**Crystals of space group P2/m screened by effective hole mass**

Task: among 13 crystals of space group P2/m, find one with an effective hole mass of 0.31 mₑ (tolerance 0.05 mₑ). Method: GLLB-SC, in GPAW, one candidate per run. Structures: relaxed with PBE+D3(BJ) before these calculations.

The band gap of each candidate is known from earlier calculations:

```
candidate  band gap (eV)
Hf3SnS8              1.2
ZrHfS4               1.7
MgZnCl4              6.9
PtSnSe2S2            0.5
ZrHf2TiS8            1.0
CaMgCl4              8.8
W2SeS3               1.3
ZrPtS4               1.0
ScAgBr4              3.2
Ga4TeSe2S            1.4
WMoTeSe3             1.1
ZrHfSe2S2            1.0
Hf3PtS8              1.6
```

In earlier results for crystals of space group P2/m, the effective hole mass is mostly larger where the band gap is larger. This is used to select among the candidates.

For W2SeS3, the first candidate, the effective hole mass is 0.71 mₑ.

Too high, so a crystal with a smaller band gap is next: PtSnSe2S2, with band gap 0.5 eV. It gives 0.33 mₑ.

The result matches the target 0.31 mₑ, so this is the crystal looked for. The search stops after two runs.